## Search over thickness of a film with (11-20) faces for a chosen minimum direct gap of Mg4TeSeS2 (P3m1)

Target: a minimum direct gap of 3.21 eV for Mg4TeSeS2 (P3m1), within 0.04 eV. Setting varied: thickness of a film with (11-20) faces. Each run is calculated with HSE06 in VASP 6.6.1. These calculations start from structures relaxed with another method, PBEsol. The set of permitted settings is limited to 4.2, 6.3, 8.4 and 10.5 Å.

The first run, at 4.2 Å, gives 4.07 eV. With the first run at an end of the range and its value too high, only one direction is left to explore. The workflow continues with 6.3 Å: 3.46 eV. The direction was right, the step too small. Continuing to 8.4 Å gives 3.36 eV. The last step went the right way but not far enough. The next run goes further, to 10.5 Å, and gives 3.19 eV. The target of 3.21 eV is met within the tolerance after four runs.